In this example, the question is at which pressure the lattice parameter c of GaCo2Sn (P4/mmm) reaches 6.003 Å, within 0.006 Å. To answer it, we run calculations with PBE in VASP 6.6.1. For this question, the allowed settings are 0, 3, 6 and 9 GPa. A run at any other setting is not possible.

Starting at 0 GPa, the result is 6.046 Å. So far the value is too high. Since pressure usually shortens the lattice parameters, the next setting should lie on the side this points to, so we try 6 GPa. It gives 5.968 Å. A straight line through the last two runs reaches the target at about 3.3 GPa. The nearest available setting is 3 GPa, which gives 6.005 Å. Here the result matches the target of 6.003 Å within the tolerance, and the search ends.